**Which of the crystals of space group P-3m1 has the wanted Debye temperature**

Among 8 crystals of space group P-3m1, which one reaches a Debye temperature of 799 K, to within 20 K? Candidates are calculated one by one with HSE06 in the unnamed plane-wave code. Below, the candidates are listed with their mean nearest-neighbour distance, taken from earlier calculations.

```
candidate  mean nearest-neighbour distance (Å)
Y2O3                                    2.2638
ZrTiC2                                  2.2457
La2Se3                                  2.9964
Y2S3                                    2.7207
Y3Mg2Al                                 3.2062
WMo3N4                                  2.1419
Y2Se3                                   2.8341
BaSrO2                                  2.6424
```

For crystals of space group P-3m1, earlier results suggest that a larger mean nearest-neighbour distance mostly goes with a lower Debye temperature, and the choice of candidates follows this. Starting with BaSrO2, the Debye temperature is 319 K. Below target. The next choice is ZrTiC2, with a smaller mean nearest-neighbour distance of 2.2457 Å, giving 810 K. The search is complete after two runs, since this crystal is the one that was looked for.